### Target maximum zone-centre phonon frequency without LO shift of SiGe (R-3m) and the corresponding biaxial strain in the (10-10) plane

At what biaxial strain in the (10-10) plane does SiGe (R-3m) have a maximum zone-centre phonon frequency without LO shift of 460.4 cm⁻¹, within 0.7 cm⁻¹? This is determined by calculation, using PBE in the unnamed code. Only the settings 0, +1, +2 and +3 % are available for calculation.

The initial run was made at 0 % and gave 468.9 cm⁻¹. Because the first setting was at the edge of the range and its value was too high, the remaining settings all lie in one direction. +2 % follows and returns 459.9 cm⁻¹. This is within tolerance of the target, so the search ends after two runs. By interpolation between the runs, the value would be exactly 460.4 cm⁻¹ at roughly +1.89 %.